# Work function of TaN (WC type) as a function of thickness of a film with (11-20) faces

For TaN (WC type), the thickness of a film with (11-20) faces is to be found at which the work function equals 4.537 eV to within 0.010 eV. The question is answered by calculations with r2SCAN, using VASP. The structures used here were obtained beforehand by relaxation with PBEsol. No settings other than 4.4, 5.9, 7.3 and 8.8 Å were considered in the calculations.

The value obtained in the first run, at 4.4 Å, is 4.254 eV. The extreme setting used first gave too low a value. Consequently, only the settings on one side were left to be tried, and the run with 7.3 Å followed, yielding 4.567 eV. Since the target falls between the results at 4.4 Å and 7.3 Å, the next run is made at 5.9 Å, between the two. It yields 4.535 eV. The deviation from the target is within the tolerance. The search was therefore closed.